## Choice of a crystal with a prescribed formation energy from crystals that contain bismuth

I searched 14 crystals that contain bismuth for a formation energy of -1.440 eV/atom within 0.080 eV/atom. The formation energy of each candidate was computed individually with PBE in GPAW.

The search draws on the known mean atomic mass of each candidate, given in this table.

| candidate | mean atomic mass (u) |
|---|---|
| Ca3BiN (Pm-3m) | 68.6 |
| TaBiO4 (I4_1/amd) | 75.7 |
| Al3In3Bi3AsP2 (Cm) | 99.1 |
| Rb6BiAs (P4/mmm) | 99.6 |
| Ge2BiSb3Te8 (C222) | 124.3 |
| FeIrBi2O6 (P4mm) | 76.2 |
| SrCaCu2Bi4 (P4mm) | 136.3 |
| AgBiP2Se6 (P2_1) | 85.3 |
| Bi4TeSO4 (P4/nmm) | 106.0 |
| Li2CuBi (Heusler) | 71.6 |
| LuAl2BiO6 (R3) | 53.4 |
| Na3Bi2PS6 (P-3m1) | 59.2 |
| NiRhBiAs (P3m1) | 111.4 |
| Na2BiSbO4 (P1) | 55.1 |

Earlier results for crystals that contain bismuth show that those with a higher mean atomic mass mostly have a higher formation energy, and I used this to guide the choice.

A first calculation for Ca3BiN gave -1.012 eV/atom. This is too high, so I turned to a crystal with a lower mean atomic mass: Na2BiSbO4, whose mean atomic mass is 55.1 u. It gave -1.418 eV/atom. With this result inside the tolerance, this crystal is the one sought, found after two runs.